## Searching crystals that contain germanium for a given band gap

The question is which of 12 crystals that contain germanium has a band gap of 1.8 eV, within 0.2 eV. I calculated the band gap one candidate at a time with HSEsol in the unnamed plane-wave code. For the structures I used PBE relaxations done in advance, with a different method from the one used here.

For each candidate I already had the mean atomic mass, shown in this table.

| candidate | structure | mean atomic mass (u) |
|---|---|---|
| ZnGeP2 | I-42d | 50.0 |
| GeO2 | rutile | 34.9 |
| Mg2GeSnO6 | R3 | 33.6 |
| Hf3GeO8 | P4/mmm | 61.3 |
| SiGe3 | R-3m | 61.5 |
| HfSi2Ge3 | Cm | 75.4 |
| GeSn5N8 | Pm | 55.6 |
| ZrGeO4 | P4/mmm | 38.0 |
| SiGe3 | P2/m | 61.5 |
| SiGe2 | P-3m1 | 57.8 |
| TiGeO4 | Cmmm | 30.7 |
| SiGeO4 | P-42_1m | 27.5 |

I chose the next candidate using a trend from earlier results: for crystals that contain germanium, a higher mean atomic mass mostly means a smaller band gap.

For HfSi2Ge3, my first candidate, the band gap is 0.0 eV.

The value is too low, so GeSn5N8 is tried next for its lower mean atomic mass of 55.6 u. It gives 1.2 eV.

A linear estimate from the last two results gives a mean atomic mass of roughly 45.7 u, so I went with ZnGeP2 (50.0 u), the closest left, and got 1.9 eV.

So this crystal is the answer, after three runs.